SrMgH4 (Cmc2_1): adjusting pressure to reach a required volume per atom

At which pressure does the volume per atom of SrMgH4 (Cmc2_1) reach 11.420 Å³, within 0.080 Å³? This is answered by calculations with PBE in the unnamed code. For this question, the available settings are 0, 2, 4 and 6 GPa only.

At 0 GPa, the starting point, the result is 12.562 Å³. So far the value is too high. It is known that pressure lowers the volume per atom. The search therefore moves to 2 GPa, with the result 11.946 Å³. A straight line through the last two runs reaches the target at about 3.7 GPa. The nearest available setting is 4 GPa, which gives 11.433 Å³. This is within the tolerance, so the search ends.

The table that follows summarizes every run above, ordered as performed.

| pressure (GPa) | volume per atom (Å³) |
|---|---|
| 0 | 12.562 |
| 2 | 11.946 |
| 4 | 11.433 |